**Share of Si replaced by Pb as a handle on the lattice parameter a of SiSn (Cm)**

I looked for the share of Si replaced by Pb that brings the lattice parameter a of SiSn (Cm) to 15.4644 Å, within 0.0900 Å, using vdW-DF-C09 in SIESTA. Only 0, 25, 50, 75 and 100 % are available as settings for the runs, so intermediate values can't be checked directly.

The first setting tried is 50 %, which gives 15.0037 Å. Too low. With only one point it isn't clear which way to move, so I tried 0 % next and got 14.1198 Å. A straight line through the last two runs hits the target at about 76 %. The nearest setting available is 75 %, which gives 15.5057 Å. Good enough, as it's inside the tolerance, and the search ends there.